This search looks for a crystal with a band gap of 1.2 eV, within 0.1 eV, among 9 crystals that contain barium. Each candidate is calculated separately with HSE03 as implemented in VASP. The calculations used structures previously relaxed with LDA. The table below gives the known mean atomic mass of every candidate.

```
candidate                  mean atomic mass (u)
BaAgTeF (P4/nmm)                           97.9
BaAuTeF (P4/nmm)                          120.2
Ba2ZrTiO6 (Amm2)                           51.0
BaTiO3 (cubic perovskite)                  46.6
BaLiTeF (P4/nmm)                           72.7
BaCuTeF (P4/nmm)                           86.9
BaSnO3 (cubic perovskite)                  60.8
Ba2TiSnO6 (Fm-3m)                          53.7
Ba2TiPbO6 (Amm2)                           62.6
```

The selection relies on a trend seen in earlier results for crystals that contain barium: a higher mean atomic mass mostly accompanies a smaller band gap.

The search begins with BaSnO3, which gives 2.8 eV. As the result lies above the target, BaCuTeF is chosen next for its higher mean atomic mass of 86.9 u. It yields 1.6 eV. A straight line through the last two results places the target at a mean atomic mass of about 95.6 u. Of the remaining candidates, BaAgTeF comes closest, at 97.9 u, and gives 2.5 eV. Against the rule of thumb, BaAgTeF lies further from the target than the previous candidate. The mean atomic mass is therefore not the only factor, and the search goes on. With the value too high, the next choice is BaAuTeF, whose mean atomic mass of 120.2 u is higher. The calculation gives 1.2 eV. This lies within the tolerance, which identifies this crystal as the one sought.